Selecting from crystals that contain tellurium by effective electron mass

Which of 16 crystals that contain tellurium has an effective electron mass of 0.490 mₑ, within 0.020 mₑ? We calculate the effective electron mass candidate by candidate with rev-vdW-DF2 in VASP.

The following table gives the minimum direct gap of the candidates, as obtained in earlier calculations.

<table>
<tr><th>candidate</th><th>structure</th><th>minimum direct gap (eV)</th></tr>
<tr><td>MoTe2</td><td>P6_3/mmc</td><td>1.0</td></tr>
<tr><td>TeBr2</td><td>rutile</td><td>0.6</td></tr>
<tr><td>GeBiSbTe4</td><td>P2/m</td><td>0.4</td></tr>
<tr><td>Mg2In2Te2Se3</td><td>P-3m1</td><td>1.1</td></tr>
<tr><td>Ge5Sn3TeSe7</td><td>Pm</td><td>0.6</td></tr>
<tr><td>WMoTe2S2</td><td>P3m1</td><td>1.3</td></tr>
<tr><td>Bi6Te3Se4S2</td><td>C2/m</td><td>0.7</td></tr>
<tr><td>As4Te3S3</td><td>Cm</td><td>0.5</td></tr>
<tr><td>TeBr4</td><td>I4_1/amd</td><td>2.3</td></tr>
<tr><td>Ga2TeS</td><td>R3m</td><td>0.6</td></tr>
<tr><td>WMoTe2S2</td><td>Cm</td><td>1.1</td></tr>
<tr><td>Pb4Bi4Te5Se5</td><td>Pm</td><td>0.5</td></tr>
<tr><td>PbTe</td><td>Cmcm</td><td>0.9</td></tr>
<tr><td>Sb2TeO2</td><td>R3m</td><td>0.8</td></tr>
<tr><td>ScSb3Te2Se4</td><td>Cm</td><td>0.8</td></tr>
<tr><td>WTeSe</td><td>Pnnm</td><td>0.9</td></tr>
</table>

For crystals that contain tellurium, earlier results link a larger minimum direct gap with a larger effective electron mass in most cases. The next choice relies on this. The first candidate is WMoTe2S2 (Cm), and its effective electron mass comes out as 0.555 mₑ. This is too high, so we take a crystal with a smaller minimum direct gap next: PbTe, whose minimum direct gap is 0.9 eV. It gives 0.194 mₑ. The result lies below the target. We move to a larger minimum direct gap and choose MoTe2 (1.0 eV), which yields 0.496 mₑ. That is within the tolerance, so the search has found its crystal.